## A crystal with a target formation energy from a set of crystals of space group R3

Among 10 crystals of space group R3, we search for one with a formation energy of -0.954 eV/atom, within 0.100 eV/atom. Candidates are calculated one at a time with MACE-MPA-0 in MACE.

The table lists the mean nearest-neighbour distance of the candidates, taken from earlier calculations.

```json
[
  {"candidate": "Lu4ScAl2GaO12", "mean nearest-neighbour distance (Å)": 2.0144},
  {"candidate": "Ni4Sb3S5", "mean nearest-neighbour distance (Å)": 2.3516},
  {"candidate": "NaLiTa2S6", "mean nearest-neighbour distance (Å)": 2.3942},
  {"candidate": "Lu4Y2O9", "mean nearest-neighbour distance (Å)": 2.2240},
  {"candidate": "LiTaNbHO6", "mean nearest-neighbour distance (Å)": 1.7686},
  {"candidate": "Co3RhSi4", "mean nearest-neighbour distance (Å)": 2.3367},
  {"candidate": "Cu2SiGeO6", "mean nearest-neighbour distance (Å)": 1.8639},
  {"candidate": "Mg2ZrGeO6", "mean nearest-neighbour distance (Å)": 1.9806},
  {"candidate": "Hf2ZnHgO6", "mean nearest-neighbour distance (Å)": 2.0588},
  {"candidate": "MgHgSi2S6", "mean nearest-neighbour distance (Å)": 2.3461}
]
```

In crystals of space group R3, earlier results link a larger mean nearest-neighbour distance mostly to a higher formation energy. This trend guides which candidate comes next.

1. Lu4Y2O9 comes first and gives -3.726 eV/atom.
2. To raise the result, NaLiTa2S6 is chosen for its larger mean nearest-neighbour distance of 2.3942 Å. It gives -0.915 eV/atom.

This is within tolerance of the target, -0.954 eV/atom, so this crystal is the one sought. The search took two runs.